Goal: a density of states near the Fermi level of 0.180 states/eV per atom, within 0.020 states/eV per atom, among 8 crystals that contain arsenic. Candidates are run singly with r2SCAN in GPAW. Structural relaxation was done separately, with rev-vdW-DF2, before these runs.

Mean atomic mass is already known for each candidate:

| candidate | structure | mean atomic mass (u) |
|---|---|---|
| ScInAsI | P-6m2 | 90 |
| WAsBr | P-6m2 | 113 |
| TlAuAsCl | P3m1 | 128 |
| WAsI | P-6m2 | 129 |
| WAs2 | I4/mmm | 111 |
| GaBAsN | P3m1 | 42 |
| Ge2As2O5 | P-3m1 | 42 |
| InAuAsCl | P3m1 | 106 |

In earlier results for crystals that contain arsenic, the mean atomic mass and the density of states near the Fermi level mostly rise together. A candidate with a higher mean atomic mass is therefore expected to have a higher density of states near the Fermi level. The search starts with ScInAsI: density of states near the Fermi level is 0.356 states/eV per atom. The result is above target. Next is GaBAsN, with a lower mean atomic mass of 42 u, giving 0.188 states/eV per atom. That meets the target within the tolerance. This crystal is the one sought, and the search ends here.